# Setting the lattice parameter c of Ta2Nb3As5 (C2/m) by pressure

At which pressure does the lattice parameter c of Ta2Nb3As5 (C2/m) reach 8.98 Å, within 0.02 Å? PBEsol calculations in the unnamed plane-wave code answer this. Calculations are available only at 0, 3, 6 and 9 GPa.

The first run, at 0 GPa, gives 9.29 Å. The current value is too high, and pressure usually shortens the lattice parameters. This points to 3 GPa as the next setting. It gives 9.15 Å. The linear estimate from the last two runs is about 6.6 GPa. The closest setting available is 6 GPa, which gives 9.03 Å. The step helped but did not reach the target. A run further on, at 9 GPa, yields 8.92 Å. The search ends without a match. The neighbouring settings 6 GPa and 9 GPa give results on either side of 8.98 Å, both outside the tolerance. 6 GPa comes closest, with 9.03 Å. Linear interpolation puts the target at about 7.4 GPa.

The complete list of runs, in the sequence they were carried out, is given here.

```
pressure (GPa)  c (Å)
0                9.29
3                9.15
6                9.03
9                8.92
```